Picking one of the crystals of three elements by its effective hole mass

Here we ask which of 10 crystals of three elements comes within 0.070 mₑ of an effective hole mass of 0.951 mₑ. Calculations with PBEsol in VASP are run for one candidate after another.

The table below gives the band gap for each candidate, taken from earlier calculations.

| candidate | structure | band gap (eV) |
|---|---|---|
| Al4GaSb5 | Imm2 | 0.905 |
| Zn7CdO8 | Amm2 | 0.375 |
| TiSn3O6 | P4/mmm | 1.239 |
| SnC5N8 | I-4 | 1.035 |
| Y3TaO7 | Cmcm | 3.462 |
| In5AsP4 | I-4 | 0.371 |
| Be3HgS4 | P-43m | 2.301 |
| HfSnO4 | I4_1md | 2.234 |
| Sc5B2N7 | R3m | 1.827 |
| KAlSe2 | C2/c | 2.645 |

Among crystals of three elements, a larger band gap usually goes with a larger effective hole mass, according to earlier results. This helps us decide which candidate to try next.

First up is In5AsP4. Its effective hole mass is 0.078 mₑ.

The value lies below the target, so we turn to TiSn3O6, whose band gap of 1.239 eV is larger. It comes out at 0.374 mₑ.

From a straight line through the previous two results, the target should sit at a band gap near 2.931 eV. The best match left is KAlSe2, whose band gap is 2.645 eV, and it gives 1.046 mₑ.

A straight line through the last two results puts the target at a band gap of about 2.446 eV. Of the candidates left, Be3HgS4 comes nearest (2.301 eV), and it gives 0.541 mₑ.

Here the search stops. If we follow the rule that guided it and take the results so far into account, the wanted crystal should have a band gap no lower than 2.301 eV and no higher than 2.645 eV. No untried candidate lies in that interval. Our closest result was for KAlSe2, which gave 1.046 mₑ.